### Finding the pressure that gives W2Te3Se (P3m1) the volume per atom we want

Suppose we want the volume per atom of W2Te3Se (P3m1) to be 22.0 Å³, give or take 0.1 Å³. What pressure is needed? Calculations with PBE+D3(BJ), using the unnamed code, will tell us. We are limited to a fixed set of settings here, namely 0, 1.5, 3 and 4.5 GPa, so no other values can be chosen.

We begin at 0 GPa, which gives 23.1 Å³. So far the value is too high. Since pressure lowers the volume per atom, the next setting to try is 3 GPa, which gives 22.0 Å³. This is near enough to 22.0 Å³, so we stop after two runs.